# Searching crystals that contain caesium for a given bulk modulus

Out of 15 crystals that contain caesium, we want the one with a bulk modulus of 18 GPa, within 2 GPa. Candidates are calculated in turn with MACE-MPA-0, using MACE. Here is the mean nearest-neighbour distance of each candidate, as found in earlier calculations.

| candidate | structure | mean nearest-neighbour distance (Å) |
|---|---|---|
| Cs6I4O | R-3c | 3.28 |
| CsYSO | Pmm2 | 2.50 |
| CsNdNi4As4 | C2/m | 2.53 |
| Cs2NaLiSiO4 | P1 | 2.07 |
| Cs3CuGe4 | Pmmn | 2.96 |
| Cs2Y2Hg2Se5S | Amm2 | 2.84 |
| CsReS4 | I4_1/amd | 2.40 |
| CsH | rock salt | 3.17 |
| CsRbCl2O6 | R3m | 1.83 |
| CsCdCl3 | cubic perovskite | 2.89 |
| CsNiP3O9 | R3 | 1.68 |
| Cs2PbCl6 | Fm-3m | 2.86 |
| CsNbO3 | cubic perovskite | 2.26 |
| CsTi2P2 | I4/mmm | 2.73 |
| CsSrI2Cl | P4/mmm | 3.30 |

In earlier results for crystals that contain caesium, the bulk modulus was mostly lower where the mean nearest-neighbour distance was larger. This tells us which candidate to try next.

The first candidate is Cs2NaLiSiO4, and its bulk modulus comes out as 37 GPa.

That is too high, so the next pick has a larger mean nearest-neighbour distance: CsNbO3, at 2.26 Å. It gives 161 GPa.

CsNbO3 broke the pattern and moved away from the target. Mean nearest-neighbour distance is only a guide, and we continue the search. Since that is too high, we choose CsSrI2Cl, with a larger mean nearest-neighbour distance of 3.30 Å, and obtain 14 GPa.

A straight line through the last two results puts the target at a mean nearest-neighbour distance of about 3.27 Å. The nearest remaining candidate is Cs6I4O, at 3.28 Å, and it gives 9 GPa.

Cs6I4O went the wrong way despite its mean nearest-neighbour distance. So mean nearest-neighbour distance alone does not decide it, and the search goes on. Since that is too low, we choose CsH, with a smaller mean nearest-neighbour distance of 3.17 Å, and obtain 15 GPa.

Drawing a line through the last two points, the target sits near a mean nearest-neighbour distance of 3.12 Å. Cs3CuGe4 comes closest with 2.96 Å and gives 18 GPa.

So this crystal is the one we were looking for.